## Adjusting the strain along [001] under uniaxial stress to set the band gap of SiGeO4 (P2_1/c)

To determine at which strain along [001] under uniaxial stress the band gap of SiGeO4 (P2_1/c) comes to 3.059 eV (within 0.008 eV), we performed a series of PBEsol calculations with GPAW 26.7.0. Runs can be carried out only at -1.5, -0.75, 0, +0.75 and +1.5 %, with no intermediate settings.

At 0 %, the initial run returns 2.974 eV. This falls below the target, so a second run at -1.5 % was needed to see which way to proceed, and it gives 3.063 eV. Since this is within the tolerance, the search is complete after two runs. An exact value of 3.059 eV would correspond, by interpolation, to about -1.433 %.